Calculations with CHGNet 0.3.0+D3(BJ), performed in the chgnet package, are used to determine the biaxial strain in the (10-10) plane at which the volume per atom of AlN (wurtzite) equals 10.468 Å³ to within 0.020 Å³. Calculations are available only at the following settings: -1.6, -0.8, 0, +0.8 and +1.6 %.

At 0 %, the initial calculation yields 10.392 Å³.

So far the value is too low. It is known that stretching a crystal usually gives it more volume. The search therefore moves to +1.6 %, and the result is 10.568 Å³.

A linear estimate from the last two runs places the target near +0.69 %. The closest setting available is +0.8 %, which yields 10.481 Å³.

The target of 10.468 Å³ is thereby met within the tolerance, and the search stops here.